Finding the biaxial strain in the (001) plane at which MgO (rock salt) reaches a target mean nearest-neighbour distance

To find the biaxial strain in the (001) plane that gives MgO (rock salt) a mean nearest-neighbour distance of 2.1189 Å (within 0.0020 Å), I ran a series of vdW-DF-cx calculations in SIESTA. Runs can be set up at -1.5, -1, -0.5 and 0 %, but not at any setting other than these.

Starting at 0 %, the calculation gives 2.1306 Å. So far the result is too high, and because stretching a crystal usually moves its atoms apart, the search moves to -1 %. That run gives 2.1092 Å. Fitting a straight line to the last two runs gives roughly -0.55 %. Taking the nearest available setting, -0.5 %, the result is 2.1199 Å. That is within the tolerance, so -0.5 % is the answer, with a value of 2.1199 Å. The search took three runs.